There are 11 crystals of space group Cmmm. We need one with a formation energy of -1.80 eV/atom within 0.08 eV/atom. Each candidate is run separately with r2SCAN in GPAW 26.7.0.

Candidates and their known mean atomic mass:

| candidate | mean atomic mass (u) |
|---|---|
| HfGe3Sn2S9 | 61.49 |
| ZrGa2 | 76.89 |
| W5Mo | 169.19 |
| Zr3HfN4 | 63.52 |
| Ba2SrTi3O9 | 43.32 |
| CrWO6 | 41.48 |
| Mg2ZnSnO4 | 37.09 |
| ZrSnSe4 | 87.64 |
| TiSi | 37.98 |
| Fe2Ni9Pt | 69.58 |
| AlW | 105.41 |

For crystals of space group Cmmm, earlier results show a trend: those with a higher mean atomic mass mostly have a higher formation energy. The search uses this. W5Mo is calculated first and gives 0.00 eV/atom. Too high, so we look for a lower mean atomic mass. AlW has 105.41 u. It gives -0.01 eV/atom. Too high. Next is a crystal with a lower mean atomic mass: CrWO6, at 41.48 u. It gives -1.72 eV/atom. The target was -1.80 eV/atom. This crystal meets it, so the search stops.